## Matching a required band gap within crystals that contain gallium

This entry searches 9 crystals that contain gallium for a band gap of 0.67 eV within 0.10 eV, calculating one candidate at a time by HSE06@PBE in GPAW. Before these calculations I relaxed the crystal structures with a different method, PBEsol.

I list the candidates with their mean atomic mass, which is known in advance.

```
candidate   structure  mean atomic mass (u)
NaGaTe2        I4/mcm                    87
Ga3SbAs2           Cc                    80
Al5GaAs2N4       P31m                    34
ZnAlGaO4          R3m                    32
Al2GaBP2N2         Pm                    28
Ga5Sb2AsP2         Cm                    73
Ga2InBP4           Pm                    49
AlGa2N3            R3                    35
ZnGa2O4        spinel                    38
```

The choice is guided by a trend seen earlier for crystals that contain gallium. Where the mean atomic mass is higher, the band gap is mostly smaller.

1. Beginning with AlGa2N3, I get 3.93 eV.
2. That is too high, so I turn to a crystal with a higher mean atomic mass: NaGaTe2, whose mean atomic mass is 87 u. It gives 0.66 eV.

With this result the crystal matches the target, and I stop.